We want the pressure at which the mean nearest-neighbour distance of AgCl (rock salt) comes to 2.783 Å, give or take 0.001 Å, and we are finding it with GFN1-xTB in tblite. We can carry out the calculations at 0, 0.5, 1, 1.5 and 2 GPa, and at no other settings.

First up is the run at 1.5 GPa, which gives 2.769 Å. So far the result is too low. Since pressure usually brings the atoms closer together, we moved to 0.5 GPa next, and that gave 2.783 Å. That result falls inside the tolerance, which completes the search.